### Screening crystals of four elements by longitudinal speed of sound

I look for a longitudinal speed of sound of 5.108 km/s, within 0.100 km/s, among 8 crystals of four elements. The calculations are done with PBEsol in the unnamed plane-wave code, one crystal at a time. For each candidate the volume per atom is already available from earlier calculations. I list them here.

| candidate | structure | volume per atom (Å³) |
|---|---|---|
| YSc2In2N5 | C2/m | 12.3 |
| AlGaInAs3 | P3m1 | 24.5 |
| Mg8Te3Se4S | R-3m | 22.0 |
| Ti2VC2N | I4mm | 9.3 |
| Zr2CoAuSn2 | R3m | 20.3 |
| Mg2SiSnN4 | P2_1 | 12.2 |
| Al4Ga2Sb3As3 | Pm | 25.8 |
| Mg3ZnSn2O8 | R-3m | 11.4 |

Earlier results for crystals of four elements show that those with a larger volume per atom mostly have a lower longitudinal speed of sound. I use this to guide my choice.

My first choice is YSc2In2N5, with a result of 7.168 km/s. That is too high, so I turn to a crystal with a larger volume per atom: Mg8Te3Se4S, at 22.0 Å³. It gives 5.048 km/s. This is near enough to 5.108 km/s, and I take this crystal as the one sought.